Using PBEsol in Quantum ESPRESSO, we look for the shear strain between [1-100] and [11-20] that brings the minimum direct gap of MgCd3Se3S (R3m) to 0.808 eV, within 0.007 eV. The answer has to come from a fixed set of settings, because runs are possible only at 0, +1.8, +3.6 and +5.4 %.

The first run, at +5.4 %, gives 0.675 eV. Our first choice is the setting at one end of the range, and the result is too low. Only one side is left to search. We continue with +3.6 %, which gives 0.721 eV. A linear estimate from the last two runs points to about +0.2 %. We run at 0 %, the closest setting we have, and get 0.805 eV. With this value inside the tolerance, the search is complete after three runs.

All runs from the steps above appear below, listed in the order we made them.

| strain (%) | minimum direct gap (eV) |
|---|---|
| 5.4 | 0.675 |
| 3.6 | 0.721 |
| 0 | 0.805 |